Finding the pressure that gives Sr2NbBiO6 (I4/m) the wanted volume per atom

Using MACE-MPA-0 in MACE 0.3.16, I search for the pressure at which the volume per atom of Sr2NbBiO6 (I4/m) equals 14.76 Å³, within 0.04 Å³. The settings at which I am able to carry out runs are 0, 2.5, 5 and 7.5 GPa.

I begin at 0 GPa, which gives 15.38 Å³. My result is too high at this point. Since pressure lowers the volume per atom, the next setting should be 2.5 GPa. It gives 15.07 Å³. If I draw a straight line through the last two results, it meets the target near 5.0 GPa. I run the closest available setting, 5 GPa, and obtain 14.78 Å³. This is within the tolerance, so the search ends here.

I collect every run described above in the following table, in the order in which they were made.

```
pressure (GPa)  volume per atom (Å³)
0                              15.38
2.5                            15.07
5                              14.78
```